Search among crystals that contain sulfur by band gap

Using Quantum ESPRESSO 7.5 and LDA, the band gap of 8 crystals that contain sulfur is calculated one candidate at a time until a value of 0.69 eV within 0.03 eV is found. All structures had previously been relaxed using PBEsol.

Values of mean atomic mass, already known, are tabulated for the candidates below.

| candidate | structure | mean atomic mass (u) |
|---|---|---|
| Zn6HgPbS8 | P3m1 | 66.0 |
| Zn6CdHgS8 | P3m1 | 60.1 |
| Zn2TeS | R3m | 72.6 |
| AlGaIn2S6 | P-6m2 | 51.9 |
| Cd4TeSeS2 | R3m | 90.0 |
| Ni2TeS | Cm | 69.3 |
| Li2ZnSiS4 | I-4 | 29.4 |
| CoSbS | Pmn2_1 | 70.9 |

Earlier results for crystals that contain sulfur show that those with a higher mean atomic mass mostly have a smaller band gap. For crystals that contain sulfur, this is used to guide the choice.

The search starts with CoSbS, which gives 0.00 eV. As the last value lies below the target, Zn6CdHgS8, with a lower mean atomic mass of 60.1 u, follows. It yields 0.68 eV. A value of 0.68 eV is obtained for Zn6CdHgS8, within the tolerance of the target, and the search is ended.